# Picking a crystal by elastic constant C13 among crystals that contain aluminium

I wanted one of 12 crystals that contain aluminium with an elastic constant C13 of 28.9 GPa, within 4.0 GPa. The candidates were calculated one by one with rev-vdW-DF2 in CP2K 2026.2.

For each candidate, the mean nearest-neighbour distance is already available from earlier calculations:

| candidate | structure | mean nearest-neighbour distance (Å) |
|---|---|---|
| Al2TeSe | R3m | 2.5735 |
| YAl2InN4 | P-42m | 2.0095 |
| AlGaSbAs | R3m | 2.5440 |
| YAlN2 | R-3m | 2.2184 |
| Al3AsP2 | I-4m2 | 2.4010 |
| SrAl2Te4 | I422 | 2.7732 |
| Al5As3P2 | R3m | 2.4231 |
| AlAs | wurtzite | 2.4772 |
| BaAl2Te4 | I422 | 2.7902 |
| TiAlC2 | P4/mmm | 2.1504 |
| AlP | wurtzite | 2.3789 |
| Al2TeC | R3m | 2.1530 |

For crystals that contain aluminium, earlier results suggest that those with a larger mean nearest-neighbour distance mostly have a lower elastic constant C13. That helps narrow down which candidate to try.

Starting with BaAl2Te4, the calculated elastic constant C13 is 15.7 GPa.

Too low means going to a smaller mean nearest-neighbour distance. For SrAl2Te4 (mean nearest-neighbour distance 2.7732 Å) the result is 16.0 GPa.

Too low. Moving to a smaller mean nearest-neighbour distance, the next candidate is AlGaSbAs (2.5440 Å), which gives 26.0 GPa.

It's within the tolerance, so this is the one. Total: three runs.